**A crystal with a set substitution energy among point defects in crystals that contain boron**

One at a time, 13 point defects in crystals that contain boron are calculated with PET-OMat-S in UPET until one reaches a substitution energy of −0.392 eV, within 0.070 eV. Earlier calculations provide these changes in volume per atom for the candidates:

```
candidate   crystal structure                      defect  change in volume (%)
BPS4                      I-4  Hg-doped, cell of 30 atoms                  7.73
NaPt3B                 P6/mmm  Pd-doped, cell of 30 atoms                  0.01
LaNiBN                 P4/nmm  Cu-doped, cell of 32 atoms                  0.56
Mg3BN3               P6_3/mmc   P-doped, cell of 56 atoms                  3.59
In2BP2N                  P3m1  Ge-doped, cell of 24 atoms                  5.16
CaPdBN                 P4/nmm  Sr-doped, cell of 64 atoms                  0.59
WB2                  P6_3/mmc  Mo-doped, cell of 48 atoms                 −0.02
KB6                     Pm-3m  Se-doped, cell of 28 atoms                  5.87
B2TeS2                 I4_1md  Sn-doped, cell of 30 atoms                  6.72
AlBSb2                    R3m  Pb-doped, cell of 28 atoms                  2.49
FeNiB                    Amm2  Pd-doped, cell of 24 atoms                  2.65
Zr2BC                    R-3m  Nb-doped, cell of 28 atoms                 −1.38
In4BSb3As2                R3m  Pb-doped, cell of 30 atoms                  0.96
```

Earlier results for point defects in crystals that contain boron show that a larger change in volume per atom mostly goes with a higher substitution energy. This guides the choice.

The first run, on Hg-doped BPS4, yields 1.855 eV. Too high, so the search moves to a smaller change in volume per atom and takes Mo-doped WB2 (−0.02 %), which yields −0.402 eV. The search ends here. This crystal meets the target of −0.392 eV.